# Adjustment of biaxial strain in the (001) plane for a prescribed density of Mo4Te3Se5 (Pm)

Calculations with PBE+D3(BJ) in the unnamed code were used to determine the biaxial strain in the (001) plane at which the density of Mo4Te3Se5 (Pm) reaches 7.53 g/cm³, within 0.01 g/cm³. No settings other than -1.5, -1, -0.5 and 0 % were considered in the calculations.

The value obtained in the first run, at 0 %, is 7.47 g/cm³.

The next run used -1 %, which gave 7.59 g/cm³. This setting was chosen on the side indicated by physics, since stretching a crystal usually lowers its density and the preceding value was too low.

By a linear estimate from the last two runs, the target lies at about -0.50 %. The run is made at the nearest available setting, -0.5 %, and gives 7.53 g/cm³.

This value lies within the tolerance, so the search was concluded after three runs.